Which pressure brings the lattice parameter b of Ta2MoO8 (Cmm2) to 20.25 Å within 0.02 Å? Runs with optB88-vdW in CP2K answer this. The search is limited to 0, 5, 10 and 15 GPa. Runs at other settings are not possible.

Starting at 5 GPa yields 20.52 Å. So far the result is too high. We know that pressure usually shortens the lattice parameters. This points to 15 GPa, which gives 20.25 Å. That matches 20.25 Å within the tolerance, and the search is done.